The task: find the pressure that gives ScAlGa2N4 (Pm) a minimum direct gap of 3.27 eV, within 0.01 eV. We use r2SCAN+rVV10 in VASP. We use crystal structures that r2SCAN relaxed beforehand. Only the settings 0, 2, 4 and 6 GPa are available for a run, and the search stays within them.

We start at 0 GPa and obtain 3.17 eV. The search starts at the end of the available range, but the value there is too low. As a result, every remaining candidate lies on one side, and 2 GPa comes next. It yields 3.24 eV.

The direction is right, the step too small. At 4 GPa, further along, we obtain 3.31 eV. Neither 2 GPa nor 4 GPa reaches the target within the tolerance, although their results lie on either side of 3.27 eV, and no setting exists between them. The search therefore reports 2 GPa, the closer of the two, with 3.24 eV. Connecting the two results by a straight line gives about 2.9 GPa for the target.